The question here is which biaxial strain in the (0001) plane gives TiCuO2 (R-3m) a density of 5.329 g/cm³, within 0.020 g/cm³. It is answered by a series of PBEsol calculations in VASP. Calculations are available only at the settings 0, +1.5, +3 and +4.5 %.

The search begins at 0 %, where the result is 5.434 g/cm³. The value so far is too high. Since stretching a crystal usually lowers its density, the next run used +3 %, which gave 5.215 g/cm³. A linear estimate from the last two results places the target near +1.4 %. The closest setting that can be used is +1.5 %, and it yields 5.320 g/cm³. Since this value is within the tolerance of the target value, no further runs are needed.

The table below lists all runs described above, in the order in which they were carried out.

| strain (%) | density (g/cm³) |
|---|---|
| 0 | 5.434 |
| 3 | 5.215 |
| 1.5 | 5.320 |